Selection among crystals of space group Pm that contain iodine of a crystal with a prescribed lattice parameter b

Among 8 crystals of space group Pm that contain iodine, a crystal is sought whose lattice parameter b is 4.13 Å, to within 0.01 Å. For this purpose the lattice parameter b is calculated candidate by candidate with PET-MAD-S 1.6+D3(BJ) using UPET. The candidates are listed below together with their mean atomic mass, which is already known.

| candidate | mean atomic mass (u) |
|---|---|
| Sb4Se3SI4 | 105.3 |
| Sb4TeSeS2I4 | 105.4 |
| SbAsSeSI2 | 93.6 |
| As4Se3SI4 | 89.7 |
| Sb4SeS3I4 | 97.5 |
| Mg2CdHgI8 | 114.7 |
| CdGeI4 | 115.4 |
| Bi4Se3SI4 | 134.4 |

Earlier results for crystals of space group Pm that contain iodine show that those with a higher mean atomic mass mostly have a larger lattice parameter b. This is used to guide the choice of candidates. The calculation is first performed for SbAsSeSI2, yielding a lattice parameter b of 4.00 Å. This result is too low, so a crystal with a higher mean atomic mass is taken next: Sb4TeSeS2I4, with a mean atomic mass of 105.4 u. It gives 4.14 Å. The target of 4.13 Å is met within the tolerance, and the search among the crystals ends here.